Using the unnamed code and HSEsol, the band gap of 9 crystals that contain potassium is calculated candidate by candidate until one reaches 4.88 eV within 0.20 eV. Before these calculations, all structures were relaxed with a different method, PBEsol.

Already available for each candidate is its mean atomic mass, as listed here.

```
candidate                 mean atomic mass (u)
K2ZnPbAs2 (P-6m2)                         83.4
RbK5F6 (C2/m)                             32.9
KLaSn2O6 (P4/mmm)                         51.1
K4ZnP2 (R-3m)                             40.5
KLiO (I4/mmm)                             20.7
KCdF3 (cubic perovskite)                  41.7
KMnF3 (cubic perovskite)                  30.2
K2Li2AsBr (R3m)                           41.2
K2ZnCdAs2 (P-6m2)                         67.6
```

Since earlier results for crystals that contain potassium show that a higher mean atomic mass mostly comes with a smaller band gap, the mean atomic mass serves as a guide.

A first calculation on K2ZnPbAs2 returns 0.00 eV.

To bring the value up, the next candidate has a lower mean atomic mass: KLaSn2O6 (51.1 u). It returns 3.06 eV.

From a linear estimate, the target corresponds to a mean atomic mass near 31.9 u. The closest remaining crystal is RbK5F6, at 32.9 u, and its result is 8.06 eV.

Drawing a straight line through the last two points suggests a mean atomic mass of roughly 44.5 u. We take KCdF3, with 41.7 u, and obtain 4.97 eV.

With this crystal the search ends after four runs.